# Searching films with (110) faces for a target maximum atomic spin moment

Looking among 8 films with (110) faces for a maximum atomic spin moment of 1.31 μB within 0.10 μB. Maximum atomic spin moment is calculated for one candidate at a time, with r2SCAN+rVV10 in the unnamed code. Before these runs, each structure was relaxed with PBE.

Density of states near the Fermi level for each candidate, from earlier calculations:

| candidate | crystal structure | film | DOS within 0.2 eV of the Fermi level (states/eV per atom) |
|---|---|---|---|
| Al2CoRh(110) | P4/mmm | 10.4 Å | 0.30 |
| Co(110) | fcc | 7.5 Å | 0.92 |
| Fe4Ni(110) | I4/m | 13.5 Å | 0.76 |
| ScTaCo2(110) | P4/mmm | 10.9 Å | 0.59 |
| Co2PdPt(110) | Pmmm | 6.5 Å | 0.90 |
| MnCo2Ni(110) | Pmm2 | 6.1 Å | 0.82 |
| TiZn2Ni2Au(110) | P4mm | 8.4 Å | 0.58 |
| MnFeNi(110) | I4mm | 6.9 Å | 0.67 |

In earlier results for films with (110) faces, the maximum atomic spin moment is mostly larger when the density of states near the Fermi level is higher. This is used to pick candidates.

The first candidate, MnFeNi(110), gives 3.90 μB. This is too high, so a crystal with a lower density of states near the Fermi level is taken next: Al2CoRh(110), whose density of states near the Fermi level is 0.30 states/eV per atom. It gives 1.14 μB. That is too low, so the next candidate has a higher density of states near the Fermi level: TiZn2Ni2Au(110), with 0.58 states/eV per atom. It gives 0.34 μB. TiZn2Ni2Au(110) moved away from the target, against the rule of thumb, so density of states near the Fermi level is not all that counts. The search continues. Since the result was too low, ScTaCo2(110) was chosen next for its higher density of states near the Fermi level of 0.59 states/eV per atom. A value of 1.35 μB was obtained. This crystal meets the target of 1.31 μB within tolerance. Search ends.